## Maximum atomic spin moment of V3O5 (C2/c) versus biaxial strain in the (001) plane: search for a target value

Target: a maximum atomic spin moment of 1.45 μB for V3O5 (C2/c), within 0.01 μB. The biaxial strain in the (001) plane is varied, and each run is calculated with PBEsol in VASP. Results can be obtained for -3, -2, -1 and 0 %, but not for intermediate or other settings.

At 0 %, the first run yields 1.67 μB.

With the value of the first run too high at the extreme setting, the search can proceed in one direction only. It continues with -2 %, giving 1.52 μB.

By linear estimate from the last two runs, the target lies at about -2.9 %. The run at -3 %, the nearest setting available, gives 1.45 μB.

The result is within tolerance, which ends the search after three runs.